**Target bulk modulus of InN (zinc blende): scan over share of In replaced by Ga**

The task was to find the share of In replaced by Ga at which the bulk modulus of InN (zinc blende) reached 165 GPa, within 3 GPa. This was answered with calculations using PBE in VASP. The available settings were 0, 25, 50, 75 and 100 %, and no runs were made at other values.

Starting at 25 %, the calculation returned 131 GPa. This came out too low, but one run alone did not show the direction, so a second run followed at 75 %, giving 155 GPa. From the last two runs, a linear estimate placed the target near 96 %. We used the closest available setting, 100 %, and obtained 170 GPa. Both 75 % and 100 % were run, and their results bracketed 165 GPa without either falling inside the tolerance. The nearer one was 100 %, which gave 170 GPa. Joining the two results by a straight line suggested that the target would be met at about 92 %.